### Tuning the band gap of YSc4GaN6 (C2) by share of Sc replaced by Al

At which share of Sc replaced by Al does the band gap of YSc4GaN6 (C2) come to 0.51 eV, within 0.10 eV? Calculations with PBE in VASP are used to answer this. Only the following settings can be computed: 0, 25, 50 and 100 %.

Starting at 50 %, the result is 1.15 eV. Since the result is too high and the direction of change is unknown from one point, a run at 100 % is added. It yields 2.95 eV. A linear estimate based on the last two runs gives roughly 32 %. The next run uses 25 %, nearest to that, and yields 1.00 eV. The last two runs define a straight line that meets the target at about 6 %. Running at the nearest available setting, 0 %, gives 0.51 eV. The result lies close enough to the target of 0.51 eV, so no further run is needed.